Search among crystals that contain tin for a crystal with a given shear modulus

Among 14 crystals that contain tin, a crystal with a shear modulus of 43.5 GPa, within 3.0 GPa, was sought. Candidates were calculated one after another using PET-OMat-S in UPET 0.3.1. The following values of formation energy, one per candidate, came from earlier calculations.

| candidate | structure | formation energy (eV/atom) |
|---|---|---|
| CuPd2Sn | P4/mmm | -0.3777 |
| CoAgAu4Sn6 | P3m1 | -0.1298 |
| Si14GeSn | P-4m2 | 0.0415 |
| Si7Sn3 | R3m | 0.1534 |
| Hf2Sn2TeSe4S3 | P1 | -0.6460 |
| InNiSn | half-Heusler | -0.1951 |
| La2SnPbS6 | P2_1/c | -1.2154 |
| Ca2Sn | antifluorite | -0.6192 |
| Sn2Pb2TeSe2S | P4/mmm | -0.4265 |
| Si4GeSn2C5 | P3m1 | 0.3539 |
| CoNi2AuSn4 | P2/m | -0.1801 |
| Hg2Sn2TeS3 | Pmmm | -0.1771 |
| Si3SnC2 | Cm | 0.5498 |
| KNaSn7 | P3m1 | -0.1157 |

For crystals that contain tin, earlier results indicated that shear modulus mostly rose with formation energy, with a higher formation energy giving a higher shear modulus. Candidates were chosen accordingly. Starting with InNiSn, the result was 34.6 GPa. Being too low, the value called for a crystal with a higher formation energy. KNaSn7, at -0.1157 eV/atom, was chosen and gave 5.6 GPa. The result for KNaSn7 moved away from the target, against the rule of thumb, so formation energy was not all that counted. The search continued. To bring the value up toward the target, Si4GeSn2C5 was taken next for its higher formation energy of 0.3539 eV/atom. The result was 78.9 GPa. A straight line through the last two results put the target at a formation energy of about 0.1271 eV/atom. Of the remaining candidates, Si7Sn3 came nearest, with 0.1534 eV/atom, and it gave 40.8 GPa. This crystal was within the tolerance of the target, and the search ended after four runs.